Search over pressure for La2ScTiO6 (P4/mmm): the mean nearest-neighbour distance should come to 2.149 Å within 0.001 Å. Calculations: PBE, VASP. Runs are limited to 0, 2, 4 and 8 GPa.

First run at 8 GPa: 2.127 Å. The value so far is too low. Since pressure usually brings the atoms closer together, the next setting is 2 GPa, which gives 2.149 Å. This meets the target within the tolerance, and no further runs are needed.